We look for the pressure that brings the volume per atom of In4Se2SI (Cm) to 28.370 Å³ within 0.200 Å³, calculating with rev-vdW-DF2 in VASP. Within this protocol, a run can be made at each of 0, 1, 2 and 4 GPa, and at no setting outside this list.

A first calculation at 0 GPa returns 29.556 Å³.

So far the result is too high. It is known that pressure lowers the volume per atom. The search therefore continues with 1 GPa, and the calculation returns 28.241 Å³.

That is within the tolerance, and no further run is needed.